Which biaxial strain in the (001) plane brings the volume per atom of SrCl2 (fluorite) to 26.238 Å³, within 0.090 Å³? PET-MAD-S 1.6+D3(BJ) calculations in UPET give the answer. The only available settings are -4.5, -3, -1.5 and 0 %.

A first run at 0 % yields 27.988 Å³.

The current result is too high. This points to -1.5 %, because stretching a crystal usually gives it more volume, and the run at -1.5 % gives 27.395 Å³.

A straight line through the last two runs reaches the target at about -4.4 %. The nearest available setting, -4.5 %, gives 26.265 Å³.

This meets the target of 26.238 Å³ within tolerance, and no further runs are needed.